## Screening crystals of space group Fddd for a given formation energy

Here is how I searched 15 crystals of space group Fddd for a formation energy of −2.315 eV/atom, to within 0.080 eV/atom. Each candidate was calculated separately with PBE+U in VASP. From earlier calculations, the volume per atom of each candidate is already known:

```
candidate    volume per atom (Å³)
Cr2Ag4O5                     13.8
Li3Mn2AuO4                   12.3
Mn2SeO4                      13.3
Eu2LuGe3                     26.1
BaGdAuSi3                    23.2
Mn2CdO4                      12.5
Mn2ZnO4                      11.3
EuAu2B2                      17.0
CaMn2As2O10                  12.4
Mn2HgO4                      12.9
EuRu2C2                      14.1
Cr2CdP2O10                   11.1
Ni2HgP2O8                    12.4
GdOs2B2                      14.9
K3Mn2BiO6                    15.0
```

I chose with one rule in mind: for crystals of space group Fddd, earlier results show the volume per atom and the formation energy mostly rise together, so a larger volume per atom points to a higher formation energy.

For CaMn2As2O10, my first calculation, I got −1.922 eV/atom.

Too high. Next I took Cr2CdP2O10, whose volume per atom is smaller (11.1 Å³), and got −2.277 eV/atom.

So this is the crystal I was looking for, and I stopped after two runs.